Minimum direct gap of crystals that contain cadmium: locating a target value

Problem: which of 12 crystals that contain cadmium has a minimum direct gap of 1.92 eV, within 0.05 eV? The minimum direct gap is calculated with HSE06@PBE in GPAW 26.7.0, one candidate at a time. The crystal structures had been relaxed with LDA beforehand. The table below gives the known mean atomic mass of each candidate.

| candidate | mean atomic mass (u) |
|---|---|
| Na2CdSe2O6 (R-3m) | 37.5 |
| Cd8SeS7 (P3m1) | 75.2 |
| MgZn2CdO4 (Pm) | 41.4 |
| Zn3BeCd4Se8 (Pm) | 80.4 |
| CdTe (zinc blende) | 120.0 |
| CdHgS2 (P-4m2) | 94.3 |
| Mg3Cd5O8 (Pm) | 47.7 |
| Mg6ZnCdS8 (Cmmm) | 36.3 |
| Cd2TeSe (P3m1) | 107.8 |
| MgZn2CdO4 (P3m1) | 41.4 |
| MgCd3O4 (P3m1) | 53.2 |
| CdPbS2 (P-4m2) | 95.9 |

For crystals that contain cadmium, earlier results indicate that the minimum direct gap is mostly smaller where the mean atomic mass is higher. The choice of candidates follows this trend. Na2CdSe2O6 is calculated first and gives 5.41 eV. To lower the result, CdTe is taken next, with a higher mean atomic mass of 120.0 u. It gives 1.56 eV. Linear estimate: mean atomic mass about 112.3 u. Nearest remaining candidate: Cd2TeSe, 107.8 u. Result: 1.00 eV. The rule of thumb fails for Cd2TeSe, whose result moved away from the target. So the mean atomic mass is not sufficient as a guide, and the search proceeds. Since the value is below the target, we move to a lower mean atomic mass and take Zn3BeCd4Se8, whose mean atomic mass is 80.4 u. The result is 1.96 eV. This is the crystal that was looked for. The search took four runs.